Finding the biaxial strain in its plane that gives PtSnS4 (single layer) a chosen band gap

For PtSnS4 (single layer), the band gap should reach 1.28 eV, give or take 0.01 eV. The setting varied is the biaxial strain in its plane, and each run uses PBEsol in FLEUR MaX-R8.1. The crystal structures were relaxed with PBE before these calculations. Runs are available only at the following settings: 0, +0.5, +1 and +2 %.

The first run, at +1 %, gives 1.23 eV. Too low so far. To find out which way to move, a second run is done at +2 %, with a result of 1.27 eV. This is close enough to 1.28 eV, so no further runs are needed.